The volume per atom of crystals of space group Pmm2 that contain germanium: a screening for a target value

The question is which of 14 crystals of space group Pmm2 that contain germanium has a volume per atom of 15.114 Å³, to within 0.700 Å³. Candidates are calculated one after the other with PBE in GPAW 26.7.0. The following table gives the known mean atomic mass of each candidate.

| candidate | mean atomic mass (u) |
|---|---|
| TiNbSiGe | 60 |
| HfTiGe2O6 | 47 |
| TiTaSiGe | 82 |
| VWGe2 | 95 |
| SnGeSiC | 58 |
| GeSnPbC | 103 |
| HfSi2Ge2Sn3O16 | 41 |
| TiVSiGe | 50 |
| GeSn | 96 |
| SiGe7 | 67 |
| Si2GeSn | 62 |
| Nb3V3GeSn | 78 |
| GeSb2Te2Se2 | 104 |
| Ag6GeSn | 105 |

For crystals of space group Pmm2 that contain germanium, those with a higher mean atomic mass have mostly shown a larger volume per atom in earlier results. The choice of the next candidate follows this pattern.

The search starts with GeSb2Te2Se2, which gives 30.668 Å³.

The result is above the target. Moving to a lower mean atomic mass leads to HfTiGe2O6, whose mean atomic mass is 47 u. The calculation gives 13.570 Å³.

Drawing a straight line through the two latest results gives a mean atomic mass of roughly 52 u. Among those left, TiVSiGe lies nearest, at 50 u. It yields 14.836 Å³.

It meets the target of 15.114 Å³ within the tolerance. The search ends after three runs.